We want the share of Ge replaced by Si at which Ge3N4 (I-43d) has a volume per atom of 11.4 Å³. A deviation of up to 0.1 Å³ is acceptable. The calculations use PET-OMat-S+D3(BJ) in UPET. Runs are available only at 0, 16.7, 50, 83.3 and 100 %.

The starting point is 16.7 %. There the value is 11.1 Å³. Too low so far. We cannot yet tell which way to move. The second run, at 0 %, yields 11.4 Å³. This falls within the tolerance. No further runs are needed.